**Adjustment of thickness of a film with (100) faces to reach a set density of states near the Fermi level for NbAsP (C2/m)**

The aim was to find the thickness of a film with (100) faces at which the density of states near the Fermi level of NbAsP (C2/m) reached 0.55 states/eV per atom, within 0.02 states/eV per atom. This was determined by calculations with r2SCAN in VASP 6.6.1. Calculations could be carried out only at 4, 7.9, 11.9 and 15.8 Å.

The first run, at 11.9 Å, gave 0.26 states/eV per atom. With the result too low and no direction yet known, the next run was placed at 7.9 Å. It gave 0.27 states/eV per atom. The result had moved toward the target without reaching it, so 4 Å, further in the same direction, was tried next and gave 0.54 states/eV per atom. With this value inside the tolerance, the search was complete after three runs.